Among 11 crystals that contain fluorine, we look for an electronic permittivity of 2.872 within 0.030, calculating one candidate after another with PBE in VASP. For each candidate, the band gap is known from earlier calculations and is shown below.

```
candidate                  band gap (eV)
NaTiTlF6 (F-43m)                    3.75
Rb2PtF6 (P-3m1)                     2.52
PbIF (P4/nmm)                       2.29
CdHOF (P6_3mc)                      2.16
Ba3PbF8 (Pm-3m)                     5.43
MgF2 (Pa-3)                         6.69
LiCdF3 (cubic perovskite)           2.57
LaScF6 (P2/m)                       4.80
RbAlF4 (P4/mbm)                     6.92
LaF3 (ReO3 type)                    6.84
K2ClF (P4/mmm)                      4.96
```

Earlier results for crystals that contain fluorine show that those with a larger band gap mostly have a lower electronic permittivity. This guides the choice of candidates. The calculation for Ba3PbF8, the first candidate, yields an electronic permittivity of 2.555. This is too low, so the next candidate has a smaller band gap: LaScF6, with 4.80 eV. It gives 2.640. A linear estimate from the last two results gives a band gap of about 3.08 eV. The closest remaining candidate is LiCdF3, at 2.57 eV, which yields 2.214. Against the rule of thumb, LiCdF3 took the value further from the target. The band gap alone does not decide the outcome, and we go on. Since the value is below the target, we turn to CdHOF, with a smaller band gap of 2.16 eV. It returns 2.862. With this, the crystal that was looked for is found.